We look for a crystal among 12 films that contain cadmium whose ionisation energy is 4.807 eV, to within 0.030 eV. Each candidate is calculated separately with PBE, using the unnamed plane-wave code.

Previous calculations provide the band gap of all candidates, and we summarise them in the table that follows.

```
candidate	crystal structure	film	band gap (eV)
MgCdTe2(11-20)	R3m	9.3 Å	1.9
CdPbSeS(11-20)	R3m	8.5 Å	1.7
Cd3TeS2(11-20)	P-3m1	8.0 Å	0.4
ZnCdSe2(11-20)	R3m	8.4 Å	1.5
Mg2ZnCdO4(010)	Cm	5.1 Å	1.8
CdHgSeS(11-20)	P3m1	4.3 Å	1.8
CdHgTeS(11-20)	R3m	4.5 Å	1.5
Cd5SeS4(11-20)	R3m	6.3 Å	1.7
Cd5Se4S(100)	Imm2	8.7 Å	1.4
CdHg2Te2Se(11-20)	P3m1	4.6 Å	1.5
MgCdO2(10-10)	R-3m	3.6 Å	0.3
MgZn3Cd2O6(100)	C2	5.1 Å	1.3
```

The choice is guided by earlier results for films that contain cadmium. In those, crystals with a larger band gap mostly show a higher ionisation energy. The first candidate is MgCdTe2(11-20). Its ionisation energy comes out as 5.584 eV. Since we are above the target, we move to a smaller band gap. Cd3TeS2(11-20), at 0.4 eV, gives 5.068 eV. The result is above the target. We therefore choose a candidate with a smaller band gap, namely MgCdO2(10-10) (0.3 eV), and obtain 4.813 eV. That meets the target of 4.807 eV, so the search stops with this crystal.